Which of 9 crystals of the Cu3Au type has a volume per atom of 30.294 Å³, within 0.600 Å³? To find out, the volume per atom is calculated with MACE-MPA-0 in MACE for one candidate at a time.

For every candidate the mean atomic mass is known in advance. The values are given below.

```
candidate,mean atomic mass (u)
Pd3Pt,129
InNi3,73
YNi3,66
NaBi3,162
ZrHg3,173
CaBi3,167
NbRh3,100
Zr3Al,75
Ru3Mo,100
```

Earlier results for crystals of the Cu3Au type show that those with a higher mean atomic mass mostly have a larger volume per atom. This trend guides the choice of candidates.

Calculated first, InNi3 has a volume per atom of 13.080 Å³.

The result lies below the target. The next candidate therefore has a higher mean atomic mass, namely CaBi3 at 167 u, and gives 31.427 Å³.

The linear estimate from the last two results is a mean atomic mass of about 161 u. Closest to this among those left is NaBi3 at 162 u, giving 30.560 Å³.

With this result inside the tolerance, the search among the crystals stops here.